This page records a search among 13 crystals of space group P4/mmm that contain germanium for an elastic constant C13 of 92.26 GPa (tolerance 4.00 GPa). Each candidate was calculated individually with r2SCAN as implemented in the unnamed code. For each candidate, the mean nearest-neighbour distance has already been calculated. These values are collected below.

| candidate | mean nearest-neighbour distance (Å) |
|---|---|
| HfZn2Ge | 2.7827 |
| Nb3GeO8 | 2.0944 |
| Ru2SiGe | 2.5657 |
| HfTiGe2 | 2.6541 |
| SrGe2PbO6 | 2.0640 |
| ZrTaGe2 | 2.6606 |
| BaSrGe2O6 | 2.0761 |
| TaWSi2Ge2 | 2.6445 |
| ZrHfSiGe | 2.7027 |
| Pd2SiGe | 2.6223 |
| HfNbGe2 | 2.6607 |
| WMoSi2Ge2 | 2.6230 |
| Ge2SeS | 2.7576 |

The selection is guided by earlier results for crystals of space group P4/mmm that contain germanium: in these, a larger mean nearest-neighbour distance mostly goes with a lower elastic constant C13.

Starting with HfZn2Ge, the result is 75.48 GPa. To raise the result, a candidate with a smaller mean nearest-neighbour distance is needed. HfNbGe2, at 2.6607 Å, gives 45.16 GPa. With HfNbGe2, the result departed from the target despite the rule of thumb. Other factors besides the mean nearest-neighbour distance evidently play a part, and the search goes on. The next candidate is Ru2SiGe, selected for its smaller mean nearest-neighbour distance of 2.5657 Å, since the previous value was too low. Its result is 144.57 GPa. Linear estimate from the last two results: a mean nearest-neighbour distance of about 2.6157 Å. The closest remaining candidate is Pd2SiGe, at 2.6223 Å. It gives 102.22 GPa. The last two results define a straight line. It reaches the target at a mean nearest-neighbour distance of about 2.6356 Å. Among those left, TaWSi2Ge2 is closest, at 2.6445 Å, and gives 95.52 GPa. The result falls within the tolerance, so this crystal is the one that was looked for, and the search ends after five runs.